For Hf2TiWO8 (Cmm2), the strain along [001] under uniaxial stress is sought at which the maximum atomic spin moment equals 0.91 μB within 0.03 μB. All runs use PBEsol in VASP. Of all possible settings, only -3.6, -2.4, -1.2 and 0 % are covered by calculations.

Starting at 0 % yields 1.05 μB.

Too high a value at the very first setting, which lies at one end of the range, leaves settings on one side only. Of these, −2.4 % is tried next and gives 0.97 μB.

The last two runs, joined by a straight line, point to roughly −4.2 %. −3.6 % is the closest setting available and yields 0.84 μB.

Settings −3.6 % and −2.4 % sit next to each other, and their results enclose 0.91 μB without either falling within the tolerance. Closest is −2.4 %, giving 0.97 μB. A linear estimate puts the target at about −3.0 %.